Sought here is a crystal among 14 crystals that contain palladium with a volume per atom of 12.026 Å³, within 0.300 Å³. Values come from PBE in the unnamed code, one candidate at a time. Known values of mean atomic mass for the candidates are as follows.

<table>
<tr><th>candidate</th><th>structure</th><th>mean atomic mass (u)</th></tr>
<tr><td>Li2PdO2</td><td>C2/m</td><td>30.46</td></tr>
<tr><td>Cd2PdPt</td><td>C2/m</td><td>131.58</td></tr>
<tr><td>CaCoPdAs2</td><td>I-4m2</td><td>71.05</td></tr>
<tr><td>HfZn2AuPd4</td><td>R-3m</td><td>116.49</td></tr>
<tr><td>Ni3Pd2Pt2IrSi4</td><td>Pm</td><td>90.30</td></tr>
<tr><td>NiPd2IrGe2</td><td>P2_1/m</td><td>101.50</td></tr>
<tr><td>Pd4SiGe3</td><td>R3</td><td>83.96</td></tr>
<tr><td>TiCoPd3Si10</td><td>R3m</td><td>47.13</td></tr>
<tr><td>Mn3Pd3AsP2</td><td>P-62m</td><td>68.99</td></tr>
<tr><td>Zn4Ni2PdPt</td><td>Pmmm</td><td>85.05</td></tr>
<tr><td>In3CuAu2PdSn</td><td>Pm</td><td>128.38</td></tr>
<tr><td>ZnPd4Pb</td><td>P-6m2</td><td>116.38</td></tr>
<tr><td>Rb2HgPdI6</td><td>I4/mmm</td><td>123.93</td></tr>
<tr><td>Pd2B</td><td>I4/mcm</td><td>74.55</td></tr>
</table>

For crystals that contain palladium, a higher mean atomic mass has mostly gone with a larger volume per atom in earlier results. The choice is guided by that. Starting with ZnPd4Pb gives 16.778 Å³. Above target, so the search moves to a lower mean atomic mass: NiPd2IrGe2 at 101.50 u gives 14.942 Å³. From the last two results, a straight line points to a mean atomic mass near 77.87 u. Running Pd2B, at 74.55 u, gives 11.968 Å³. After three runs, Pd2B gives 11.968 Å³, which meets the target of 12.026 Å³.